### Shear strain between [100] and [001] and the mean nearest-neighbour distance of BaTiO3 (P4mm)

Target: a mean nearest-neighbour distance of 2.063 Å for BaTiO3 (P4mm), within 0.001 Å. Variable: shear strain between [100] and [001]. Method: SevenNet-0 in SevenNet 0.13.0. The calculations can be done at 0, +1.8, +3.6 and +5.4 % and at no other setting.

First run: 0 %, giving 2.092 Å. A value that is too high at an end setting leaves one direction open. The search takes that direction. +1.8 % gives 2.072 Å. The value moved toward the target but did not reach it. A run further on, at +3.6 %, gives 2.068 Å. Draw a straight line through the last two results. It meets the target at roughly +5.8 %. Next run: +5.4 %, giving 2.063 Å. The tolerance is met. The search stops here.

The following table gives each run in the order it was made.

| strain (%) | mean nearest-neighbour distance (Å) |
|---|---|
| 0 | 2.092 |
| 1.8 | 2.072 |
| 3.6 | 2.068 |
| 5.4 | 2.063 |